There are 17 crystals of two elements. We need one with a minimum direct gap of 5.829 eV within 0.200 eV. Each candidate is run separately with B3LYP in Quantum ESPRESSO 7.5. The input structures had already been relaxed using PBEsol. The table lists the known mean atomic mass of each candidate.

<table>
<tr><th>candidate</th><th>structure</th><th>mean atomic mass (u)</th></tr>
<tr><td>SiO2</td><td>P3_121</td><td>20.0</td></tr>
<tr><td>BeF2</td><td>P3_121</td><td>15.7</td></tr>
<tr><td>MgO</td><td>zinc blende</td><td>20.2</td></tr>
<tr><td>ZrO2</td><td>fluorite</td><td>41.1</td></tr>
<tr><td>Na2S</td><td>antifluorite</td><td>26.0</td></tr>
<tr><td>SiC</td><td>zinc blende</td><td>20.0</td></tr>
<tr><td>ZrO2</td><td>P2_1/c</td><td>41.1</td></tr>
<tr><td>BaO</td><td>rock salt</td><td>76.7</td></tr>
<tr><td>TiO2</td><td>P3_121</td><td>26.6</td></tr>
<tr><td>MgO</td><td>rock salt</td><td>20.2</td></tr>
<tr><td>MgS</td><td>rock salt</td><td>28.2</td></tr>
<tr><td>ZrC</td><td>zinc blende</td><td>51.6</td></tr>
<tr><td>ZrO2</td><td>P4_2/nmc</td><td>41.1</td></tr>
<tr><td>TiO2</td><td>I4_1/amd</td><td>26.6</td></tr>
<tr><td>Si3N4</td><td>P6_3/m</td><td>20.0</td></tr>
<tr><td>CuI</td><td>zinc blende</td><td>95.2</td></tr>
<tr><td>BeCl2</td><td>P3_121</td><td>26.6</td></tr>
</table>

Earlier results on crystals of two elements are used here. In that group, the minimum direct gap is mostly smaller where the mean atomic mass is higher. We start with SiC. Result: 6.320 eV. The result is above target. We move to a higher mean atomic mass and pick Na2S (26.0 u). Result: 3.980 eV. The value falls short. A crystal with a lower mean atomic mass should help. MgO (zinc blende), at 20.2 u, gives 5.649 eV. This is the crystal in question, and the search is done.